The task is to find the strain along [110] under uniaxial stress that gives TiTaNbC3 (I4mm) a density of 9.09 g/cm³, to within 0.01 g/cm³. The runs use r2SCAN in VASP 6.6.1. Calculations are available only at the following settings: -1, -0.5, 0, +0.5 and +1 %.

The search begins at -1 %, with a result of 9.15 g/cm³. So far the result is too high. It is known that stretching a crystal usually lowers its density. The search therefore continues with -0.5 % and obtains 9.12 g/cm³.

From the last two runs, a linear estimate gives about 0.00 %. The closest available setting, 0 %, yields 9.09 g/cm³. Here the result meets the tolerance, and the search ends.